Finding the biaxial strain in the (001) plane that gives AlNi3 (Cu3Au type) a set volume per atom

At which biaxial strain in the (001) plane would the volume per atom of AlNi3 (Cu3Au type) come to 10.723 Å³, within 0.020 Å³? We answered this with PBEsol runs in VASP 6.6.1. The search was limited to the settings for which runs were possible, namely -2, -1, 0, +1 and +2 %.

At 0 %, the first result was 10.892 Å³.
The result so far was too high. It is known that stretching a crystal usually gives it more volume, so -2 % was chosen next and gave 10.719 Å³.
It was within the tolerance, so the search stopped there.